For NbC (rock salt), I determine with PET-OMAD-S calculations in UPET 0.3.1 the pressure at which the Debye temperature comes to 614 K within 1 K. The settings available to me were 0, 2, 4 and 6 GPa, and I have no results in between.

The initial run at 4 GPa gives a value of 629 K.

This is too high, and a single run does not show which direction to take, so I run a second calculation at 0 GPa. It gives 614 K. This is close enough to 614 K to meet the tolerance, and I stopped there.